Among 8 crystals of four elements, one with a band gap of 4.829 eV, within 0.200 eV, is sought. Each candidate gets its own WC calculation in GPAW 26.7.0. Before these runs, all structures were relaxed using r2SCAN. The mean atomic mass is already known for every candidate and is listed below.

```
candidate	structure	mean atomic mass (u)
Sr6BiPN2	Fm-3m	79.37
CdPbAsP	Cc	106.38
Ba2TaInO6	Fm-3m	66.64
SnPbTeS	P4/mmm	121.39
Zr2TiMoSi8	Amm2	45.91
HfTiPb2O6	I4mm	73.68
LuYSi2O7	C2/c	39.28
Al3InAs2P2	Amm2	50.94
```

In crystals of four elements, mean atomic mass is a useful guide, since earlier results mostly pair a higher mean atomic mass with a smaller band gap.

1. The first candidate is CdPbAsP. Its band gap comes out as 0.000 eV.
2. Since the value is too low, LuYSi2O7 is tried next for its lower mean atomic mass of 39.28 u. It gives 4.719 eV.

Found after two runs: this crystal is within the tolerance of the target value.